Finding a wanted maximum zone-centre phonon frequency without LO shift among crystals that contain lead

Which of 10 crystals that contain lead has a maximum zone-centre phonon frequency without LO shift of 499 cm⁻¹, within 20 cm⁻¹? To answer this, the maximum zone-centre phonon frequency without LO shift is computed with PET-MAD-S 1.6+D3(BJ), using UPET 0.3.1, for one candidate at a time. From earlier calculations, the mean nearest-neighbour distance is known for every candidate. The values are shown below.

| candidate | structure | mean nearest-neighbour distance (Å) |
|---|---|---|
| Sr2SnPbF8 | P4mm | 2.2818 |
| ZnPb3SeS3 | Pm | 2.5469 |
| Ba2SnPbF8 | P4mm | 2.3433 |
| Ba2SnPbO6 | Fm-3m | 2.2445 |
| ZnPbTe2 | P-4m2 | 2.7854 |
| Ba2HfPbO6 | P4/mmm | 2.2648 |
| Ca2SnPbF8 | P4mm | 2.2392 |
| GePbC2 | P-4m2 | 2.0786 |
| SiPbAs2 | R3m | 2.4528 |
| MgPbSe2 | P3m1 | 2.6613 |

In earlier results for crystals that contain lead, those with a larger mean nearest-neighbour distance mostly had a lower maximum zone-centre phonon frequency without LO shift. The search relies on this trend when choosing candidates.

The calculation for ZnPbTe2, the first candidate, gives 162 cm⁻¹. The value falls short of the target. The next choice is SiPbAs2, which has a smaller mean nearest-neighbour distance of 2.4528 Å, and the calculation gives 441 cm⁻¹. The last two results, joined by a straight line, indicate a mean nearest-neighbour distance of about 2.3837 Å. The next candidate is therefore Ba2SnPbF8, whose mean nearest-neighbour distance of 2.3433 Å is closest, and the calculation gives 475 cm⁻¹. A straight line through the last two results places the target at a mean nearest-neighbour distance of about 2.2660 Å. Of the remaining candidates, Ba2HfPbO6 comes nearest, with 2.2648 Å, and it gives 709 cm⁻¹. A linear estimate from the last two results suggests a mean nearest-neighbour distance of roughly 2.3352 Å. The closest remaining candidate is Sr2SnPbF8 (2.2818 Å), which yields 498 cm⁻¹. Since this result is within the tolerance of the target value, the search among the candidates is complete.